This search covers 14 films with (100) faces. The aim is an ionisation energy of 6.1 eV, within 0.1 eV, calculated with LDA in CP2K, one crystal after another. The structures come from an earlier relaxation with r2SCAN, a different method from the one used here.

The band gaps of the candidates come from earlier calculations and are listed below.

| candidate | crystal structure | film | band gap (eV) |
|---|---|---|---|
| InAgS2(100) | Pna2_1 | 10.5 Å | 0.8 |
| Si5C(100) | I-4m2 | 5.4 Å, H-capped | 0.4 |
| GaAlAs2(100) | Pmn2_1 | 10.1 Å | 0.8 |
| In3As2P(100) | Imm2 | 6.4 Å | 0.5 |
| Si3Sn(100) | P2/m | 11.4 Å, H-capped | 0.6 |
| ZnCdHgTe3(100) | Imm2 | 4.5 Å | 1.8 |
| Zn5SeS4(100) | Imm2 | 3.8 Å | 2.8 |
| Si3GeSn2(100) | Imm2 | 4.1 Å, H-capped | 1.3 |
| Ga3In2SbAs4(100) | I-4m2 | 8.4 Å | 0.5 |
| SiSn(100) | Imm2 | 8.4 Å, H-capped | 1.2 |
| CdAg2SiS4(100) | I-42m | 13.8 Å | 0.7 |
| GaTlTe2(100) | I4/mcm | 8.4 Å | 0.7 |
| Cd5Se4S(100) | Immm | 3.9 Å | 1.4 |
| CsCrCl3(100) | C2/m | 12.4 Å | 0.2 |

The choice follows a trend from earlier results: in films with (100) faces, the band gap and ionisation energy mostly rise together, so a larger band gap points to a higher ionisation energy.

Starting candidate GaTlTe2(100). Result: 5.5 eV. We need a higher value and turn to SiSn(100), with a larger band gap of 1.2 eV. It returns 4.6 eV. SiSn(100) goes the wrong way despite its band gap. The band gap alone does not decide the outcome, and the search goes on. We need a higher value and turn to Zn5SeS4(100), with a larger band gap of 2.8 eV. It returns 6.1 eV. This crystal is the one the search looks for, so it stops here.